## Finding the strain along [0001] under uniaxial stress at which Cu (hcp) reaches a chosen density

The aim here is to find the strain along [0001] under uniaxial stress at which the density of Cu (hcp) reaches 9.728 g/cm³, within 0.008 g/cm³. This is done with calculations using LDA in SIESTA. No settings other than -1.6, -0.8, 0, +0.8 and +1.6 % can be used in the calculations.

A first run is made at +0.8 %, and it gives 9.650 g/cm³. Because stretching a crystal usually lowers its density, and the value at this point is too low, it makes sense to move to -0.8 %. This run gave 9.730 g/cm³. This meets the target of 9.728 g/cm³ within the tolerance, and the search ends.